# Screening of crystals of two elements for a chosen maximum zone-centre phonon frequency without LO shift

This search covers 13 crystals of two elements. It looks for a maximum zone-centre phonon frequency without LO shift of 400.08 cm⁻¹, within 9.00 cm⁻¹. Each run is a PET-OMat-S calculation in UPET for a single candidate. The candidates and their known mean atomic masses are as follows.

| candidate | mean atomic mass (u) |
|---|---|
| AlNi3 (Fm-3m) | 50.8 |
| NiRu2 (CdI2 type) | 86.9 |
| Cu4Ag3 (I4/mmm) | 82.5 |
| Hf4Zn3 (P6/mmm) | 130.0 |
| CoRu (Cmcm) | 80.0 |
| Pd3Si2 (P-6m2) | 75.1 |
| Li3Au (Fm-3m) | 54.4 |
| Ni3Au (R-3m) | 93.3 |
| MoTe2 (Pnnm) | 117.0 |
| Ti2Al3 (R-3m) | 35.3 |
| InCu (CsCl type) | 89.2 |
| B6P (R-3m) | 13.7 |
| CuAg3 (I4/mmm) | 96.8 |

Earlier results for crystals of two elements show a trend. Those with a higher mean atomic mass mostly have a lower maximum zone-centre phonon frequency without LO shift. This guides the choice of candidates.

Run 1: CoRu. Result: 329.41 cm⁻¹. Since the value is too low, Pd3Si2 follows. Its mean atomic mass of 75.1 u is lower. The calculation gives 397.85 cm⁻¹. This crystal matches the target of 400.08 cm⁻¹. The search is complete after two runs.